# Screening of films with (001) faces that contain selenium by electron affinity

The question addressed was which of 10 films with (001) faces that contain selenium would have an electron affinity of 3.451 eV with a tolerance of 0.090 eV. Calculations with r2SCAN in VASP were performed on one candidate at a time. The following table records the band gap of the candidates, taken from calculations made earlier.

| candidate | crystal structure | film | band gap (eV) |
|---|---|---|---|
| LuAgSe2(001) | P2_12_12_1 | 13.4 Å | 1.703 |
| SnSe(001) | rock salt | 6.0 Å | 1.206 |
| KHgSe(001) | C2/m | 21.7 Å | 1.014 |
| RhPSe(001) | P2_13 | 11.6 Å | 0.267 |
| PtSnSe(001) | P2_13 | 9.5 Å | 0.603 |
| RbBSe3(001) | P2_1/c | 8.9 Å | 1.957 |
| Pb4TeSe2S(001) | C2/m | 14.2 Å | 1.387 |
| PbSe(001) | rock salt | 18.5 Å | 1.186 |
| Pb2TeSe(001) | C2/m | 21.8 Å | 0.779 |
| Cs2Se(001) | Pnma | 16.0 Å | 2.071 |

The choice of candidates was guided by earlier results for films with (001) faces that contain selenium, in which the electron affinity was mostly smaller where the band gap was larger.

The first calculation, for KHgSe(001), yielded 2.396 eV. The value lay below the target, so the search moved to a smaller band gap. For PtSnSe(001), with 0.603 eV, the calculation gave 4.648 eV. A linear estimate based on the last two results gave a band gap of about 0.821 eV. The candidate Pb2TeSe(001), with 0.779 eV, was closest and resulted in 3.447 eV. This result identified the crystal that had been sought, after three runs.